**Search among crystals that contain germanium for a specified mean nearest-neighbour distance**

A mean nearest-neighbour distance of 2.87 Å, within 0.03 Å, was sought among 11 crystals that contain germanium by calculating one candidate at a time with SCAN in VASP.

Known values of mean atomic mass for the candidates are given in the table.

```
candidate      structure  mean atomic mass (u)
Si2Ge3Sn2C           R3m                 65.44
GeC3               P-4m2                 27.17
Co2NiPtSi2Ge2       Pmm2                 71.63
AuIrGe2           Pmn2_1                133.61
Si2Ge3SnPbC           Pm                 76.50
WGeC2              P-4m2                 70.12
PdPtSiGe              Pm                100.55
Mg4SiGeO8          F-43m                 23.28
Ge3SnTe4              Cm                105.88
V2W2Si5Ge3            Pm                 68.99
Si3GeO8               C2                 23.74
```

The selection was guided by earlier results for crystals that contain germanium, in which a higher mean atomic mass is mostly accompanied by a larger mean nearest-neighbour distance.

The first candidate is Si2Ge3Sn2C, whose mean nearest-neighbour distance was calculated as 2.37 Å.

This result is too low, so a candidate with a higher mean atomic mass was taken next: Ge3SnTe4, with a mean atomic mass of 105.88 u. It gave 2.87 Å.

With this, the sought crystal was found after two runs in total.